Finding the biaxial strain in the (0001) plane at which InSe (P-6m2) reaches a target in-plane stress

At which biaxial strain in the (0001) plane does the in-plane stress of InSe (P-6m2) come to -1.84 GPa, within 0.30 GPa? Calculations with PBE+D4, run in VASP, are used to settle this. The available settings are -3, -1.5, +1.5 and +3 %, and runs at any other setting are not possible.

The initial run is made at +1.5 % and returns 1.00 GPa. It is known that more stretching needs more tensile stress. With the value so far too high, the workflow continues on the side this indicates and calculates -1.5 %, which yields -1.19 GPa. From the last two points, a linear estimate places the target at roughly -2.4 %. The run at -3 %, the closest setting on offer, returns -2.56 GPa. The search ends without a setting that satisfies the tolerance. Its best result comes from -1.5 %, at -1.19 GPa. Since the target of -1.84 GPa falls between the values for the adjacent settings -3 % and -1.5 %, a linear estimate between them puts the matching setting near -2.2 %.